The target is a mean nearest-neighbour distance of 2.6066 Å (within 0.0010 Å) for WMoTe2S2 (P-6m2). Calculations with rVV10 in the unnamed code locate the required biaxial strain in the (0001) plane. The accessible settings are limited to -1.6, -0.8, 0, +0.8 and +1.6 %.

The first run, at 0 %, gives 2.6122 Å. Physical reasoning sets the next step: stretching a crystal usually moves its atoms apart. As the value is too high, the search continues at -1.6 % and obtains 2.6020 Å. Linear estimation from the last two points suggests about -0.88 %, so -0.8 % is run next, yielding 2.6072 Å. The result agrees with the target of 2.6066 Å within the tolerance, and the search is complete.

The table below collects every run reported here, ordered as carried out.

| strain (%) | mean nearest-neighbour distance (Å) |
|---|---|
| 0 | 2.6122 |
| -1.6 | 2.6020 |
| -0.8 | 2.6072 |